We search 8 crystals of two elements for a net spin moment per atom of 0.949 μB, within 0.080 μB. Candidates are calculated one by one with PBE+SOC in Elk. All crystal structures had been relaxed with PBEsol before these calculations.

The density of states near the Fermi level of every candidate is known from earlier calculations. The table lists them.

```
candidate         DOS within 0.2 eV of the Fermi level (states/eV per atom)
CuRh (WC type)                                                         1.45
MnNi (CsCl type)                                                       0.74
MnZn (CsCl type)                                                       0.49
CoCu (WC type)                                                         1.01
MnAl (CsCl type)                                                       1.00
TiSi2 (fluorite)                                                       1.12
MnAu (CsCl type)                                                       0.61
MnS (rock salt)                                                        0.61
```

Earlier results on crystals of two elements show density of states near the Fermi level and net spin moment per atom moving in opposite directions in most cases. So a higher density of states near the Fermi level points to a smaller net spin moment per atom.

First comes MnAu, with a result of 2.003 μB. Since the value is too high, the next candidate has a higher density of states near the Fermi level. That is MnAl, with 1.00 states/eV per atom. Its result is 0.922 μB. So this crystal is the one. The search took two runs.